Which of 12 crystals that contain sulfur has a density of 1.9 g/cm³, within 0.1 g/cm³? We calculate the density one candidate at a time with r2SCAN+rVV10 in the unnamed code.

The mean atomic mass of each candidate is known beforehand and is shown below.

```
candidate            mean atomic mass (u)
Hf3SnSe2S6 (C2/m)                    83.7
Be4CdSe2S3 (R3m)                     40.3
SnPbSeS (R3m)                       109.2
Mo4Te3S5 (Cm)                        77.2
NbSnSe2S2 (P-3m1)                    72.3
HfSn3Se2S6 (C2/m)                    73.7
BeSO4 (F-43m)                        17.5
Ge2TeSe2S (P3m1)                     77.1
NbW2MoSe4S4 (P-6m2)                  83.4
Pb2SeS (P4mm)                       131.4
Sb4Se3S3 (P2/m)                      82.0
In2Ge2S5 (P-3m1)                     59.5
```

In earlier results for crystals that contain sulfur, the ones whose mean atomic mass is higher mostly have a density that is higher, so the mean atomic mass is a useful guide here.

Our first calculation is for NbSnSe2S2 and gives 5.3 g/cm³. The value lies above the target, and BeSO4, whose mean atomic mass of 17.5 u is lower, is tried next. The result is 2.0 g/cm³. That fits the target of 1.9 g/cm³, so this crystal is the answer.